## Finding the share of Ag replaced by Na that gives AgCl (rock salt) a chosen mean nearest-neighbour distance

Our task is to find the share of Ag replaced by Na for which the mean nearest-neighbour distance of AgCl (rock salt) comes to 2.80 Å, allowing a deviation of 0.01 Å. The calculations are done with PBE+D3(BJ) in CP2K 2026.2. Keep in mind that the search is limited to the settings 0, 25, 50 and 100 %, because runs can only be carried out at these.

We begin at 25 % and obtain 2.77 Å.

This is too low, and a single run does not tell us which way to go. So we make a second run, at 100 %, which gives 2.80 Å.

The value is within the tolerance, which completes the search after two runs.